We search 10 crystals of space group Cm for a bulk modulus of 183.21 GPa within 7.00 GPa, calculating each candidate separately with MACE-MPA-0 in MACE 0.3.16.

Earlier calculations give the volume per atom of each candidate, listed below.

| candidate | volume per atom (Å³) |
|---|---|
| Sn5Sb | 28.5 |
| MgTi2ZnO6 | 12.0 |
| W2Si3Ge | 13.9 |
| Zn3HgTeS3 | 23.9 |
| FeCoB | 8.8 |
| Ba2Sr2Si5Sn3 | 28.2 |
| Al6AsP5 | 21.4 |
| BeCu3O4 | 10.2 |
| TaCrWAsP2 | 14.8 |
| TaVH | 11.5 |

Earlier results for crystals of space group Cm show that those with a larger volume per atom mostly have a lower bulk modulus. This guides the choice among the candidates.

1. Sn5Sb comes first and gives a bulk modulus of 47.01 GPa.
2. Since the value is too low, we move to a smaller volume per atom and calculate TaCrWAsP2 (14.8 Å³), which yields 184.33 GPa.

The result falls within the tolerance of the target, so this crystal is the one sought, found after two runs.